Biaxial strain in the (100) plane as a control on the volume per atom of Al7GaSb4As4 (Cm)

Using PET-MAD-S 1.6 in UPET 0.3.1, we searched for the biaxial strain in the (100) plane giving a volume per atom of 27.328 Å³ for Al7GaSb4As4 (Cm), to within 0.090 Å³. Runs were possible only at -1.5, 0, +1.5 and +3 %.

A first run at 0 % gave 26.068 Å³. +1.5 % came next and gave 26.682 Å³. It was chosen because the value had been too low and stretching a crystal usually gives it more volume. Following a straight line through the previous two runs to about +3.1 %, we ran at the nearest setting, +3 %, and obtained 27.318 Å³. It was within the tolerance, so the search stopped there.